Using PBE in VASP, runs on GaInAsN (R3m) are made at several values of strain along [0001] under uniaxial stress until the mean nearest-neighbour distance comes to 2.1655 Å, within 0.0008 Å. No settings other than -2, -1, 0, +1 and +2 % could be computed in this series.

The series began at 0 %, with a result of 2.1577 Å.

The present result is too low, and because stretching a crystal usually moves its atoms apart, the appropriate side of the range is clear. The next run, at +1 %, returned 2.1616 Å.

A straight line through the last two runs reaches the target at about +2.0 %. The nearest available setting, +2 %, gave 2.1655 Å.

The result agrees with the target of 2.1655 Å within the tolerance, so no further runs are needed. The search took three runs.